We searched for the biaxial strain in the (001) plane that brings the minimum direct gap of SiGe2SnO8 (P2/m) to 2.407 eV within 0.010 eV, using r2SCAN in VASP. Relaxation of the structures was done earlier with PBEsol. No setting other than -1, -0.5, 0, +0.5 and +1 % can be run.

Starting at 0 %, we obtain 2.472 eV. Since the value is too high and one run leaves the direction open, we test -1 % and get 2.626 eV.

A linear estimate from the last two runs puts the target at about +0.42 %, so we run the closest setting, +0.5 %, and get 2.404 eV. That is within tolerance, so no further run is needed. The search took three runs.

The table lists every run above in order.

| strain (%) | minimum direct gap (eV) |
|---|---|
| 0 | 2.472 |
| -1 | 2.626 |
| 0.5 | 2.404 |